This search concerned the biaxial strain in the (100) plane needed for LiH2ClO (Cmcm) to reach a volume per atom of 11.395 Å³, within 0.020 Å³. The volume per atom was calculated with PBE, using the unnamed plane-wave code. Runs were possible at -0.75, 0, +0.75 and +1.5 % and at no intermediate or further settings.

The first value obtained, at +0.75 %, was 11.634 Å³. The value so far was too high. Since stretching a crystal usually gives it more volume, the next run used -0.75 %, which gave 11.399 Å³. Since this fell within the tolerance, the search stopped after two runs.